**Locating a chosen longitudinal speed of sound among crystals of space group P-3m1 that contain platinum**

Which of 8 crystals of space group P-3m1 that contain platinum has a longitudinal speed of sound of 4.46 km/s, within 0.07 km/s? To find out, the longitudinal speed of sound is calculated with EAM in LAMMPS for one candidate at a time. For every candidate the volume per atom is already known from earlier calculations. The table below collects these values.

| candidate | volume per atom (Å³) |
|---|---|
| Fe2Co3Pt | 11.4 |
| Fe3Co2Pt | 11.5 |
| Ag5Pt | 16.4 |
| Co3Pt2 | 12.9 |
| Co2Ni9Pt | 11.1 |
| Cu5Pt | 12.2 |
| Fe2Ni9Pt | 11.1 |
| AlCu2Pt | 13.2 |

Among crystals of space group P-3m1 that contain platinum, a larger volume per atom has mostly gone together with a lower longitudinal speed of sound in earlier results, and the search makes use of this.

For Fe2Ni9Pt, the first candidate, the calculation gives 5.17 km/s. The result lies above the target. The next candidate therefore has a larger volume per atom, namely Co3Pt2 at 12.9 Å³, and gives 4.54 km/s. A linear estimate from the two latest results places the target near a volume per atom of 13.1 Å³. Among the remaining candidates, AlCu2Pt (13.2 Å³) is closest, and its result is 3.38 km/s. In this case the search yields no crystal that meets the requirement. According to the calculations and the rule that directed the choice of candidates, the volume per atom sought lies between 12.9 Å³ and 13.2 Å³. None of the untried crystals has a value there. The closest of the results, 4.54 km/s, was obtained for Co3Pt2 in the course of three runs.